**Searching among chlorine-doped crystals that contain sulfur for a wanted substitution energy**

My aim was to find a crystal among 12 chlorine-doped crystals that contain sulfur with a substitution energy of 1.2 eV, allowing a deviation of 0.1 eV. Each candidate was calculated separately with rev-vdW-DF2 in VASP.

Earlier calculations give the distance to the site's neighbours for every candidate. I list them below.

```
candidate  crystal structure                      defect  mean distance to neighbours (Å)
Sb2S3                   R-3m  Cl-doped, cell of 35 atoms                            2.928
BiSI                    Pnma  Cl-doped, cell of 24 atoms                            2.911
WMoTe3S                 P3m1  Cl-doped, cell of 24 atoms                            2.569
PtSeS                   P3m1  Cl-doped, cell of 36 atoms                            2.570
PdPtTe2S2                 Pm  Cl-doped, cell of 24 atoms                            2.656
PtSn2S6                 C2/m  Cl-doped, cell of 27 atoms                            2.703
Sn3Se4S2               P-3m1  Cl-doped, cell of 36 atoms                            2.806
ZrPtSe2S2               P3m1  Cl-doped, cell of 24 atoms                            2.681
WTeS                   P-6m2  Cl-doped, cell of 24 atoms                            2.560
WMo3Te6S2              P-6m2  Cl-doped, cell of 36 atoms                            2.585
HfPtTe2S2                 Pm  Cl-doped, cell of 24 atoms                            2.818
GaInSeS                  R3m  Cl-doped, cell of 32 atoms                            2.723
```

I chose the next candidate based on earlier results for chlorine-doped crystals that contain sulfur, where a larger distance to the site's neighbours usually comes with a lower substitution energy.

The search started with Cl-doped ZrPtSe2S2, whose substitution energy turned out to be −0.2 eV. The value was too low. I therefore picked Cl-doped WMoTe3S, with a smaller distance to the site's neighbours of 2.569 Å, and got 1.2 eV. So this is the crystal I was searching for, and I stopped at this point.